# Target lattice parameter a for W (bcc): search over the share of W replaced by La

At which share of W replaced by La does the lattice parameter a of W (bcc) reach 3.2020 Å, within 0.0040 Å? We answer this with r2SCAN calculations in the unnamed plane-wave code. Runs are possible only at 0, 3.12, 6.25 and 12.5 %.

The search begins at 12.5 %, which gives 3.2395 Å.

The starting setting was at the edge of the range, and its value is too high. So the search can only move one way. Next is 6.25 %, with a result of 3.2022 Å.

That is close enough to 3.2020 Å. No further runs are needed.